### The pressure at which Ba2TiSnO6 (Fm-3m) reaches the wanted change in volume per atom

I looked for the pressure at which Ba2TiSnO6 (Fm-3m) has a change in volume per atom of -1.38 %, within 0.20 %. The runs used PET-OMat-S in UPET. The calculations can only be done at 2, 4, 6 and 8 GPa, so those are the values to pick from.

I began with a run at 8 GPa. It came out at -4.78 %.

The first run used a setting at one end of the range, and its value was too low. So only settings on one side are left. Next I tried 4 GPa. It gives -2.56 %.

A linear estimate from the last two runs puts the target near 1.9 GPa. I used 2 GPa, the closest setting available. The result was -1.33 %.

This lies within the tolerance of the target. The search took three runs.